Strain along [1-100] under uniaxial stress as a control on the density of Zn2CdTe3 (P3m1)

For Zn2CdTe3 (P3m1), the goal is a density of 5.446 g/cm³ within 0.005 g/cm³, and the strain along [1-100] under uniaxial stress that gives it is sought through PBE calculations in the unnamed plane-wave code. Only the settings -2, -1, 0, +1 and +2 % were available for the runs.

With the setting at 0 %, the first result is 5.470 g/cm³.

So far the result is too high, and because stretching a crystal usually lowers its density, the search moves to +2 %. There the calculation gives 5.423 g/cm³.

The last two runs, joined by a straight line, point to about +1.0 %. The run is made at +1 %, the nearest available setting, with a result of 5.446 g/cm³.

That result lies close enough to 5.446 g/cm³, so no further run is needed.